Screening films with (010) faces for a chosen surface energy

Out of 15 films with (010) faces, we wanted the one whose surface energy is 1.367 J/m², give or take 0.060 J/m². Each candidate was calculated in turn with r2SCAN, using VASP.

Earlier calculations give the mean nearest-neighbour distance for every candidate, listed here:

```
candidate       crystal structure    film  mean nearest-neighbour distance (Å)
ZrTiSi4(010)                  P-1  10.0 Å                                2.473
BiSI(010)                    Pnma   8.3 Å                                2.682
GaIn2P3(010)                 Imm2  18.2 Å                                2.430
Al5GaSb6(010)                  Cm  13.2 Å                                2.662
MgZnO2(010)                Pmc2_1   5.6 Å                                1.886
AlGaInAs3(010)               Imm2   8.2 Å                                2.474
ZrHfN2(010)                  Pmmn   9.0 Å                                2.210
IrWO4(010)                   Cmmm  13.4 Å                                1.961
ScInN2(010)                Pmc2_1   6.1 Å                                2.053
InCuSeS(010)                   Cc   4.0 Å                                2.339
TiMoP2(010)                  Imm2   9.8 Å                                2.422
Al2GaAsP2(010)               Imm2   3.9 Å                                2.305
Zr3HfNbN5(010)               Imm2   4.5 Å                                2.186
BiSeI(010)                   Pnma   4.2 Å                                2.737
ZnInAgTe3(010)                 Cm   8.9 Å                                2.668
```

Among films with (010) faces, a larger mean nearest-neighbour distance has mostly gone with a lower surface energy in earlier results. I used that to guide the choice. The first candidate is IrWO4(010), and its surface energy comes out at 1.010 J/m². Since the value falls short, the next candidate is MgZnO2(010), whose mean nearest-neighbour distance of 1.886 Å is smaller. The result is 1.379 J/m². That is close enough to 1.367 J/m², so the search stops with this crystal.